## Which biaxial strain in the (001) plane gives SiGe2Pb (P-4m2) the density we want?

At which biaxial strain in the (001) plane does the density of SiGe2Pb (P-4m2) reach 6.08 g/cm³, within 0.01 g/cm³? I answer this with r2SCAN calculations in VASP. Runs are available at -1, -0.5, 0, +0.5 and +1 % and at no other setting.

My first run, at +0.5 %, gives 6.05 g/cm³.
The value so far is too low. Since stretching a crystal usually lowers its density, I know which side to search on, and I try 0 % next. It gives 6.08 g/cm³.
Close enough: the search finishes here, after two runs in total.